Finding a target transverse speed of sound among crystals that contain silicon

The task was to find a crystal with a transverse speed of sound of 3.8 km/s, within 0.1 km/s, among 14 crystals that contain silicon. Calculations used LDA in CP2K, one crystal after another. The mean nearest-neighbour distance of every candidate was already known from earlier calculations. Here they are.

| candidate | structure | mean nearest-neighbour distance (Å) |
|---|---|---|
| Ti2SiGe | C2/m | 2.569 |
| SiGe | Pmm2 | 2.364 |
| Si3Sn | P3m1 | 2.395 |
| TiNiSi | half-Heusler | 2.364 |
| ZrSi | Pnma | 2.570 |
| Si4GeSn3 | Cm | 2.463 |
| SiGeO4 | F-43m | 1.613 |
| ZrSiS | P4/nmm | 2.569 |
| SiGe4Sn5 | Cm | 2.507 |
| Zn2SiGeP4 | I-4 | 2.271 |
| Si3Sn5 | P-43m | 2.600 |
| Si3Ge | C2/m | 2.341 |
| SiCO4 | F-43m | 1.398 |
| Si7C | P-43m | 2.105 |

Among crystals that contain silicon, a larger mean nearest-neighbour distance had mostly gone with a lower transverse speed of sound in earlier results. We used this to choose.

1. Si3Sn5 was calculated first. The transverse speed of sound was 2.7 km/s.
2. Too low. The next candidate needed a smaller mean nearest-neighbour distance. Zn2SiGeP4 had 2.271 Å and gave 3.8 km/s.

The crystal matched the target. We stopped here.